The aim here is to find the share of Sn replaced by Si that gives MgSnN2 (R3m) a mean nearest-neighbour distance of 1.9511 Å within 0.0100 Å. All calculations were done with PBE in the unnamed code. Only 0, 25, 50, 75 and 100 % can be used as settings.

I started at 0 %, which gives 2.0654 Å. First run: an extreme setting, and the value is too high. There is nothing further out in that direction, so the search moves the other way. 50 % gives 1.8827 Å.

A linear estimate from the last two points gives about 31 %, so I chose the nearest available setting, 25 %. This yields 1.9531 Å. That is close enough to the target of 1.9511 Å, and no further runs were needed.